### Finding the biaxial strain in the (100) plane that gives MgScGaSnN4 (Pm) a chosen mean nearest-neighbour distance

Using PBE in VASP 6.6.1, we determine the biaxial strain in the (100) plane at which MgScGaSnN4 (Pm) attains a mean nearest-neighbour distance of 2.053 Å, to within 0.001 Å. We compute this quantity only at 0, +1.2, +2.4 and +3.6 %.

We start at 0 % and obtain 2.036 Å. With the current value too low, we turn to +1.2 %, because stretching a crystal usually moves its atoms apart. This run yields 2.044 Å.

Drawing a straight line through the two latest results places the target at about +2.5 %. At the nearest setting, +2.4 %, we find 2.052 Å. With this value inside the tolerance around the target of 2.053 Å, the search concludes.

The table below lists all runs described above in the order in which we performed them.

| strain (%) | mean nearest-neighbour distance (Å) |
|---|---|
| 0 | 2.036 |
| 1.2 | 2.044 |
| 2.4 | 2.052 |